Target: density of states near the Fermi level of 0.43 states/eV per atom, tolerance 0.02 states/eV per atom, among 11 crystals of space group P3m1. Density of states near the Fermi level is computed per candidate, using PBEsol in VASP. For each candidate, volume per atom is already known from earlier calculations:

| candidate | volume per atom (Å³) |
|---|---|
| In3AgAu2 | 20.69 |
| Al3SbPN | 18.90 |
| MnFe2NiGe2 | 11.75 |
| In2BAs3 | 23.23 |
| NbGeSnC | 18.17 |
| Ta2VWN4 | 9.93 |
| In3AsN2 | 19.10 |
| Ta2NbMoC2 | 13.32 |
| Ga2InSbP2 | 24.48 |
| NbAlN2 | 11.85 |
| GaInAsP3 | 22.39 |

For crystals of space group P3m1, a larger volume per atom has mostly gone with a lower density of states near the Fermi level in earlier results. That trend steers the selection. First candidate: NbGeSnC. Density of states near the Fermi level: 0.65 states/eV per atom. The result is above target, so GaInAsP3, with a larger volume per atom of 22.39 Å³, is next. It gives 0.14 states/eV per atom. Linear estimate: volume per atom near 19.99 Å³. In3AgAu2, at 20.69 Å³, is nearest among those left and gives 0.43 states/eV per atom. That matches the target of 0.43 states/eV per atom, so this crystal is the answer. Search closed after three runs.